The search covers 13 crystals that contain boron, and ends when a candidate with a minimum direct gap of 0.943 eV, within 0.100 eV, is found. Each HSE06 calculation is done in PySCF. The geometries come from an earlier relaxation with r2SCAN. For each candidate, the mean atomic mass is known in advance:

| candidate | structure | mean atomic mass (u) |
|---|---|---|
| B2AsN | P-4m2 | 28 |
| In3BN4 | P3m1 | 51 |
| B2AsP | R3m | 32 |
| Sc2AlBN4 | Pm | 23 |
| ScGa2BN4 | P3m1 | 31 |
| YGa2BN4 | P3m1 | 37 |
| InB3As4 | P-43m | 56 |
| BP | wurtzite | 21 |
| In3BAs2P2 | Pmm2 | 71 |
| BN | zinc blende | 12 |
| AlGa2BN4 | Pm | 29 |
| AlIn2BN4 | Pm | 40 |
| B2SbAs | R3m | 55 |

For crystals that contain boron, previous results suggest that the minimum direct gap is mostly smaller when the mean atomic mass is higher, and the candidates are chosen with this in mind. First, ScGa2BN4 is calculated: 3.633 eV. Since this lies above the target, the next candidate is In3BN4, with a higher mean atomic mass of 51 u. It gives 1.002 eV. The search is complete after two runs, as this is the crystal sought.